Among 13 crystals that contain silicon, we look for one with a bulk modulus of 256.3 GPa, within 8.0 GPa, calculating each candidate separately with HISS in the unnamed plane-wave code.

For each candidate, the volume per atom is already available from earlier calculations.

| candidate | volume per atom (Å³) |
|---|---|
| Zn2Si (antifluorite) | 16.905 |
| Cd2Si (antifluorite) | 21.946 |
| ZrTa2SiC4 (P3m1) | 13.453 |
| Zn2SiSnO6 (R3) | 9.598 |
| Ca2SiGeO6 (Fm-3m) | 9.565 |
| CaSiO3 (cubic perovskite) | 8.965 |
| NiSiGe (P4/nmm) | 13.784 |
| MgZn7Si4 (P-43m) | 17.371 |
| MgAg2SiSe4 (I-42m) | 25.131 |
| Mg3ZnSi2 (Pn-3m) | 20.111 |
| HfTa2SiC4 (P3m1) | 13.357 |
| Ca6SiGeO2 (P4/mmm) | 20.779 |
| MgCuAgSiSe4 (I-4) | 23.503 |

Among crystals that contain silicon, a larger volume per atom mostly goes with a lower bulk modulus, according to earlier results. The search uses this to choose the next candidate.

For Ca6SiGeO2, the first candidate, the calculated bulk modulus is 66.0 GPa.

The value falls short of the target, so the next choice is CaSiO3, whose volume per atom is smaller at 8.965 Å³. Its result is 259.7 GPa.

This crystal is the one that was looked for, and the search ends here.